Search over the pressure for HfNiSi4 (P2/c), target volume per atom 13.773 Å³, tolerance 0.080 Å³. Method PBEsol, program VASP. Only the following settings are open for runs: 0, 3, 6, 9 and 12 GPa.

First run at 0 GPa: 14.620 Å³. So far the value is too high. The next run uses 3 GPa, chosen because pressure lowers the volume per atom. It gives 14.203 Å³.

Straight-line estimate: 6.1 GPa. Next run at the nearest available setting, 6 GPa. Result 13.744 Å³. That meets the target 13.773 Å³ within tolerance. Search stopped after three runs.